For TaNbC2 (P-6m2), the mean nearest-neighbour distance depends on the biaxial strain in the (10-10) plane. The aim is to find the setting that gives 2.258 Å within a tolerance of 0.001 Å, and PBEsol calculations in CP2K are used for this. Calculations can be carried out at the following settings only: 0, +0.75, +1.5 and +2.25 %.

First, the calculation is carried out at 0 %. The result is 2.251 Å.

The next setting is fixed by the observation that stretching a crystal usually moves its atoms apart. As the present value is too low, the run is made at +0.75 %. It gives 2.255 Å.

Drawing a straight line through the two most recent results places the target at about +1.31 %. The calculation is carried out at +1.5 %, the setting closest to this, giving 2.258 Å.

The required value, 2.258 Å, is reproduced within the tolerance, and the search is concluded.

All runs described above are listed below in the order in which they were carried out.

| strain (%) | mean nearest-neighbour distance (Å) |
|---|---|
| 0 | 2.251 |
| 0.75 | 2.255 |
| 1.5 | 2.258 |